Among 11 crystals that contain aluminium, which has an effective hole mass of 0.20 mₑ, within 0.01 mₑ? We calculate the effective hole mass for one candidate after another with PBE+D3(BJ) in GPAW.

Values of band gap for the candidates, known from earlier calculations, are given in the table.

```
candidate                band gap (eV)
Al3In3Se4S2 (Cm)                 1.119
AlGa2P3 (P3m1)                   1.513
Al3Se2S (Cm)                     1.210
AlGaS3 (Pmn2_1)                  1.382
Al2Cu2Bi2S3Cl8 (P6_3/m)          1.239
Al6Ga2Te3Se5 (Pm)                0.881
Al2SbAs (P-4m2)                  0.738
Al3As2P (I-4m2)                  1.434
AlGa2In9Se12 (P31m)              0.468
Al4Te2SeS (P31m)                 0.857
AlGa4In3Se8 (P3m1)               0.641
```

Among crystals that contain aluminium, a larger band gap mostly goes with a larger effective hole mass, according to earlier results. The search uses this rule.

Start with AlGaS3. The result is 1.18 mₑ. The value exceeds the target, so the choice moves to a smaller band gap. AlGa4In3Se8 (0.641 eV) gives 0.21 mₑ. This crystal is the one sought, and the search ends.